Selection from crystals of space group P-43m by band gap

Calculations with PBE (FLEUR) were run on one candidate after the other to find which of 12 crystals of space group P-43m has a band gap of 1.73 eV, with a tolerance of 0.09 eV. All crystal structures were relaxed beforehand with PBEsol. Already available for all candidates is the mean atomic mass, as listed here.

| candidate | mean atomic mass (u) |
|---|---|
| TaCu3Se4 | 85.9 |
| Ga3AlN4 | 36.5 |
| NaLi7O4 | 11.3 |
| Cu4Br3Cl | 66.2 |
| Hg4SeS3 | 122.2 |
| Ga3InN4 | 47.5 |
| Al3InP4 | 40.0 |
| NbCu3S4 | 51.5 |
| Ti3SiC4 | 27.5 |
| Au4SO | 139.3 |
| Li3NbS4 | 30.2 |
| Al4AsP3 | 34.5 |

The choice of candidates was guided by earlier results for crystals of space group P-43m, in which those with a higher mean atomic mass mostly show a smaller band gap.

1. First in line is TaCu3Se4, yielding 1.59 eV.
2. Since the value is below the target, the next choice is NbCu3S4, whose mean atomic mass is lower at 51.5 u. The result is 1.68 eV.

This crystal is therefore the one sought, and the search ends here.